## Finding a chosen Debye temperature in one of the crystals of space group P4/mmm

The task is to find a crystal with a Debye temperature of 258.20 K, within 20.00 K, among 13 crystals of space group P4/mmm. Calculations run one by one with PBEsol in VASP 6.6.1.

The following table gives the mean nearest-neighbour distance of each candidate. All values come from earlier calculations.

| candidate | mean nearest-neighbour distance (Å) |
|---|---|
| TiSiPb2O6 | 2.014 |
| TiGa | 2.772 |
| MgPbSe2 | 2.922 |
| Cs2CdPbBr6 | 3.003 |
| ZrVC2 | 2.190 |
| Y2CdHg | 3.183 |
| CdPd | 2.809 |
| Al3Ni2Rh | 2.502 |
| Ca2SeS | 2.881 |
| Ga2CoIr | 2.553 |
| NaInO | 2.271 |
| ZrAl6W | 2.724 |
| TlCd | 3.270 |

Guide for this search: among crystals of space group P4/mmm, those with a larger mean nearest-neighbour distance mostly have a lower Debye temperature. This comes from earlier results.

First: Cs2CdPbBr6. Result: 143.87 K.

The result is below the target. TiGa has a smaller mean nearest-neighbour distance (2.772 Å) and is tried next. It gives 456.27 K.

By a straight line through the last two points, the target lies at a mean nearest-neighbour distance of about 2.918 Å. The next pick is MgPbSe2 (2.922 Å), which gives 254.18 K.

This crystal fits. The search is complete after three runs.